# Searching films with (0001) faces for a target electron affinity

We want a crystal with an electron affinity of 2.29 eV, give or take 0.07 eV, from a set of 9 films with (0001) faces. Each candidate gets its own PW91 calculation in VASP. All structures had been relaxed with PBEsol before these calculations.

From earlier calculations, we already know the band gap of every candidate. The table lists them.

```
candidate         crystal structure                    film  band gap (eV)
TiZnO3(0001)                    R-3                   4.6 Å          2.740
Si3N4(0001)                  P6_3/m                   7.3 Å          1.916
Ba9GaIn2N9(0001)                  –  8 Å, In at the surface          0.665
Ba3GaN3(0001)                     –  8 Å, Ga at the surface          0.635
Ba9Sc2GaN9(0001)                  –  8 Å, Sc at the surface          0.391
Sc2O3(0001)                   P-3m1                  16.6 Å          3.721
SiO2(0001)                   P3_221                   7.3 Å          3.649
Ba9Al2GaN9(0001)                  –  8 Å, Al at the surface          0.669
Si(0001)                   P6_3/mmc         9.5 Å, H-capped          0.881
```

For films with (0001) faces, the band gap and the electron affinity have mostly risen together in earlier results. So we pick candidates with that in mind. For Si3N4(0001), the first candidate, the calculation gives 3.91 eV. The result is too high. We move to Ba9Sc2GaN9(0001), whose band gap is smaller at 0.391 eV, and get 1.99 eV. By a linear estimate, the target needs a band gap of about 0.629 eV. Among the remaining crystals, Ba3GaN3(0001) is closest at 0.635 eV. Its result is 2.29 eV. This crystal meets the target, and we stop.